Determination of the strain along [001] under uniaxial stress that yields a target density in Cu5Au3Sn8 (Pm)

The target is a density of 9.059 g/cm³ for Cu5Au3Sn8 (Pm), within 0.005 g/cm³. The corresponding strain along [001] under uniaxial stress is located by a sequence of PET-OMat-S calculations in UPET 0.3.1. Runs can be performed at 0, +1, +2 and +3 % and at no other settings.

The initial run is made at 0 % and yields 9.152 g/cm³.

The current value is too high. It is known that stretching a crystal usually lowers its density. The search therefore moves to +1 %, which yields 9.118 g/cm³.

The straight line through the two most recent results meets the target at roughly +2.7 %. At +3 %, the nearest setting that can be used, the calculation gives 9.058 g/cm³.

The result is within the tolerance, so the search is complete after three runs.